We want the share of In replaced by Al at which In2SbP (Cm) has an effective electron mass of 0.29 mₑ, within 0.01 mₑ. To find it, runs are made with mBJ in VASP. Before these calculations, the structures were relaxed with PBE. Calculations can be run only at the following settings: 0, 25, 50 and 75 %.

Starting at 25 %, we obtain 0.08 mₑ.

This is below the target. With only one result, the direction is not yet known, so a second run at 75 % is needed. It yields 0.29 mₑ. Since this is close enough to 0.29 mₑ, the search ends at this point.